# Finding the biaxial strain in the (001) plane that gives RbMnF3 (cubic perovskite) a target band gap

Which biaxial strain in the (001) plane brings the band gap of RbMnF3 (cubic perovskite) to 2.29 eV, within 0.02 eV? The answer is sought with PBEsol in GPAW. Calculations are available only at the following settings: -4.5, -3, -1.5 and 0 %.

At 0 %, the result is 2.48 eV. Starting at an extreme setting gave a value above the target. The remaining candidates therefore all lie on one side, and -1.5 % is tried next. The result is 2.39 eV. A straight line through the last two runs reaches the target at about -3.2 %. The nearest available setting is -3 %, which gives 2.28 eV. That falls within the tolerance, which ends the search. It took three runs in total.

Each run mentioned so far appears in the table below, listed in the order of calculation.

```
strain (%),band gap (eV)
0,2.48
-1.5,2.39
-3,2.28
```